At which biaxial strain in the (0001) plane does the mean nearest-neighbour distance of AlAgO2 (P6_3/mmc) come to 1.9730 Å, within 0.0006 Å? Calculations with PBEsol in VASP answer this. Runs are available only at the following settings: 0, +0.5, +1 and +1.5 %.

The search starts at 0 %, which gives 1.9617 Å.

So far the result is too low. It is known that stretching a crystal usually moves its atoms apart, which points the search toward +1 %. That run gives 1.9693 Å.

A linear estimate from the last two runs points to about +1.49 %. The run is made at +1.5 %, the nearest available setting, and yields 1.9732 Å.

The result lies within the tolerance, and the search is finished.